One of 12 point defects in crystals that contain boron is wanted with a defect formation energy of 6.0 eV, within 0.2 eV. Candidates are calculated one at a time with rev-vdW-DF2, using VASP 6.6.1.

Each candidate's outward shift of the neighbours has been calculated before, and those values are collected below.

| candidate | crystal structure | defect | mean outward shift of neighbours (Å) |
|---|---|---|---|
| Al2GaBN4 | Pm | N vacancy (next to 4 Al), cell of 31 atoms | −0.010 |
| BN | P-6m2 | N vacancy (site 1 of 2), cell of 47 atoms | −0.100 |
| BSbN2 | P-3m1 | N vacancy (next to 3 B), cell of 31 atoms | 0.213 |
| AlB3N4 | Pm | Al vacancy, cell of 31 atoms | −0.017 |
| BPS4 | I222 | P vacancy, +2.4% biaxial strain in the (001) plane, cell of 35 atoms | −0.390 |
| GaBS2 | P-6m2 | Ga vacancy, cell of 31 atoms | 0.135 |
| AlBN2 | Cm | B-on-Al antisite, cell of 32 atoms | −0.208 |
| AlB2N3 | Cm | B vacancy, cell of 35 atoms | 0.218 |
| BP | P-6m2 | B-on-P antisite (site 2 of 2), cell of 36 atoms | −0.123 |
| GaBSbN | R3m | B-on-Ga antisite, cell of 28 atoms | −0.413 |
| ScB7N8 | Cm | N vacancy (site 4 of 8), cell of 47 atoms | 0.030 |
| NbBSe | R-3m | B vacancy, cell of 23 atoms | 0.032 |

Earlier results for point defects in crystals that contain boron offer a useful guide: among them, a larger outward shift of the neighbours mostly goes with a higher defect formation energy. That pattern shapes the choice of which candidate to try.

First in line is the B-on-Al antisite in AlBN2, with a calculated defect formation energy of 1.2 eV.

The result falls short, which calls for a crystal with a larger outward shift of the neighbours. The choice falls on the B vacancy in AlB2N3, at 0.218 Å, and the calculation gives 8.5 eV.

Joining the last two results with a straight line points to an outward shift of the neighbours of about 0.072 Å. Among those still untried, the B vacancy in NbBSe (0.032 Å) is nearest, and its result is 2.4 eV.

On a linear estimate from the last two results, the target lies at an outward shift of the neighbours near 0.142 Å. The Ga vacancy in GaBS2, with 0.135 Å, is the closest of the remaining crystals and gives 3.1 eV.

Being too low, the result points towards a larger outward shift of the neighbours, so the N vacancy in BSbN2 is tried next. Its outward shift of the neighbours is 0.213 Å, and it yields 6.1 eV.

This result is close enough to the target of 6.0 eV, which makes this crystal the one sought.